**Which pressure sets the band gap of Sr2NbBiO6 (I4/m) to a given value**

Calculations with LDA in SIESTA 5.4.2 were used to find the pressure at which the band gap of Sr2NbBiO6 (I4/m) is 2.01 eV, within 0.01 eV. Geometries come from an earlier relaxation with PBEsol. There are no runs outside 0, 2.5, 5 and 7.5 GPa, so intermediate settings cannot be checked.

Starting at 0 GPa gives 2.13 eV. Too high at the extreme setting means the remaining settings are all on one side. The next run uses 5 GPa and returns 2.05 eV.

The last two runs, joined by a straight line, reach the target at roughly 7.5 GPa. At 7.5 GPa, the nearest possible setting, the result is 2.01 eV. That is close enough to 2.01 eV to be within the tolerance, so no further runs are needed.